Using rev-vdW-DF2 in Quantum ESPRESSO, I went through 9 crystals of space group P4/nmm one at a time to find one with an effective hole mass of 2.78 mₑ, allowing 0.05 mₑ. The band gap of each candidate was already known from earlier calculations:

```
candidate  band gap (eV)
BaGeF4             3.997
CaPbCl4            3.047
BaSnO2             1.688
CaSnCl4            2.812
SrSnF4             3.534
GeSnF4             2.864
BaGeBr4            2.287
BaPbF4             4.154
CaPbF4             4.170
```

I relied on a trend seen in earlier results for crystals of space group P4/nmm: a larger band gap mostly came with a larger effective hole mass.

I started with SrSnF4, which gave 2.25 mₑ. The result fell short, so the next pick was BaGeF4, which has a larger band gap (3.997 eV). That gave 2.14 mₑ. The step to BaGeF4 led away from the target, against expectation, so the band gap did not tell the whole story. The search continued. Since the value was too low, I went for CaPbF4, with a larger band gap of 4.170 eV. It came out at 2.80 mₑ. The result was within the tolerance, so the search among the crystals ended here after three runs.